Finding the strain along [010] under uniaxial stress at which GaCuBr4 (C2/m) reaches a target uniaxial stress

We want a uniaxial stress of -0.218 GPa for GaCuBr4 (C2/m), within 0.030 GPa. The setting to change is the strain along [010] under uniaxial stress. All runs are SevenNet-l3i5+D3(BJ) calculations in SevenNet 0.13.0. Only a fixed set of settings can be used. These are -1, -0.5, +0.5 and +1 %.

At +1 %, the first run gives 0.211 GPa. With the value too high, and knowing that more stretching needs more tensile stress, we choose +0.5 %. This run gives 0.143 GPa. This is closer, but still short of the target. The next run is at -1 %, further on. The result is -0.415 GPa. A linear estimate puts the target at about -0.47 %. We choose the nearest setting, -0.5 %. The run gives -0.224 GPa. The value matches -0.218 GPa within the tolerance, and no further run is needed.

The table below lists all runs in the order they were made.

| strain (%) | uniaxial stress (GPa) |
|---|---|
| 1 | 0.211 |
| 0.5 | 0.143 |
| -1 | -0.415 |
| -0.5 | -0.224 |